## Finding a crystal with a given electron affinity among films that contain hafnium

We have 10 films that contain hafnium. We want one with an electron affinity of 2.15 eV, give or take 0.20 eV. Each candidate is calculated separately with PBEsol in SIESTA 5.4.2. All structures had already been relaxed with PBE. The values here were calculated on those structures.

First, the known values. Earlier calculations give each candidate's band gap, as listed here.

| candidate | crystal structure | film | band gap (eV) |
|---|---|---|---|
| Y2HfO5(001) | Cmcm | 5.4 Å | 2.919 |
| HfO2(101) | P4_2/nmc | 11.9 Å | 4.100 |
| HfSnO4(001) | P2_1/c | 5.4 Å | 2.233 |
| HfTiS4(010) | Pc | 11.9 Å | 0.417 |
| HfGeO4(001) | I4_1/a | 5.3 Å | 3.162 |
| SrHfO3(100) | I4/mcm | 8.7 Å | 3.674 |
| Sr2HfSnO6(100) | I4/m | 5.8 Å | 2.888 |
| ZrHfO4(001) | P2_1 | 10.6 Å | 3.125 |
| KLaHf2O6(100) | Imm2 | 5.9 Å | 3.596 |
| HfSiO4(010) | Cmmm | 9.8 Å | 0.994 |

Earlier results for films that contain hafnium show a trend. Those with a larger band gap mostly have a smaller electron affinity. We use this to guide the choice.

The search begins with Y2HfO5(001). Its electron affinity is 0.96 eV. The value is below the target. Next comes a crystal with a smaller band gap: HfSnO4(001), at 2.233 eV. Its result is 4.51 eV. Use the last two results for a linear estimate. It gives a band gap near 2.689 eV. The best match left is Sr2HfSnO6(100), at 2.888 eV, which gives 2.20 eV. That result falls inside the tolerance. The search ends here with this crystal, after three runs.